The question is which pressure brings the mean nearest-neighbour distance of TlBiS2 (R-3m) to 2.870 Å within 0.002 Å. I calculate this with PET-OMAD-S in UPET. Runs were possible only at 0, 0.5, 1, 1.5 and 2 GPa, so the answer is limited to these settings.

My first run is at 0 GPa and yields 2.902 Å.

So far the result is too high, and pressure usually brings the atoms closer together. I therefore tried 1 GPa next and got 2.885 Å.

Drawing a straight line through the last two results, I expect the target at about 1.88 GPa. At 2 GPa, the nearest setting, I get 2.870 Å.

This falls within the tolerance, so I ended the search.